Among 11 crystals that contain calcium, one with an elastic constant C12 of 19.11 GPa, within 1.00 GPa, is to be found. Candidates are calculated one at a time with PBEsol in SIESTA. Earlier calculations give the following values of formation energy for the candidates.

```
candidate	structure	formation energy (eV/atom)
CaMg2Sb2	P-3m1	-0.736
CaWS4	I4_1/a	-1.061
Ca3Te2Se	P-6m2	-1.763
CaSO4	F-43m	-2.130
CaCuSe2	P4/mmm	-0.899
CaMg2Bi2	P-3m1	-0.575
CaAl2	I4/mmm	-0.155
Ca2PCl	R-3m	-1.801
SrCaNCl	R3m	-1.795
CaLiBi	half-Heusler	-0.733
CaWO3	cubic perovskite	-2.449
```

Among crystals that contain calcium, a higher formation energy has mostly gone with a lower elastic constant C12 in earlier results. The choice is guided by this. A first calculation, for SrCaNCl, gives 34.77 GPa. The result is too high, so a crystal with a higher formation energy is taken next: CaWS4, with -1.061 eV/atom. It gives 37.90 GPa. Contrary to the rule of thumb, the value for CaWS4 lies further from the target. Evidently more than the formation energy matters. The search proceeds. Since the last value exceeds the target, a candidate with a higher formation energy is chosen. CaLiBi (-0.733 eV/atom) gives 18.61 GPa. The target of 19.11 GPa is met by this crystal. The search is complete after three runs.